This section determines the pressure that brings the band gap of ZrO2 (P2_1/c) to 4.161 eV within 0.030 eV. The calculations use PBEsol in VASP 6.6.1. The setting must come from the list 0, 4, 8, 12 and 16 GPa, as these are the only values at which a run is possible.

The first run, at 0 GPa, gives 3.573 eV. An extreme setting starts the search, and its result falls short of the target. This leaves candidates on one side only. Among them, 8 GPa comes next and gives 4.008 eV. A linear estimate from the last two runs places the target near 10.8 GPa. We run at 12 GPa, the closest available setting, and obtain 4.178 eV. This meets the target 4.161 eV within the tolerance and ends the search after three runs.